In this example we have 11 crystals that contain hafnium and want to find one whose density is 9.79 g/cm³, within 0.20 g/cm³. The density is calculated for one candidate at a time, using MACE-MPA-0 in MACE 0.3.16. For each candidate the mean atomic mass is known in advance, as the following table shows.

```
candidate      structure  mean atomic mass (u)
HfSnPb2O6           I4/m                 80.76
Sr3HfRuO7           I4mm                 54.53
MgHfO3              Cmce                 50.16
Hf2SeN2             Immm                 92.79
HfTiSi2           Pmc2_1                 70.63
Hf3NiSi4              Pm                 88.31
ZrHf5C6             C2/m                 87.98
HfSn               P2_13                148.60
ZrHf2NbO8           Pmm2                 55.76
Hf2TiSnPb4O12       Imm2                 77.22
HfTiN2O               Cm                 54.07
```

Earlier results for crystals that contain hafnium show that those with a higher mean atomic mass mostly have a higher density as well, and we can use this to guide our choice.

We begin with HfTiN2O, whose density comes out as 8.11 g/cm³. That falls short of the target, so we move to a higher mean atomic mass and calculate HfSnPb2O6 (80.76 u). The result is 9.54 g/cm³. A linear estimate from the last two results gives a mean atomic mass of about 85.43 u. The closest remaining candidate is ZrHf5C6, at 87.98 u. The result is 11.52 g/cm³. At this point the search has come to an end without a match. Judging from the results so far and the rule that guided the search, the crystal we are looking for should have a mean atomic mass between 80.76 u and 87.98 u. However, none of the candidates we have not yet tried falls in that range, so there is nothing left to test. The closest result we obtained was that of HfSnPb2O6, at 9.54 g/cm³, after three runs in total.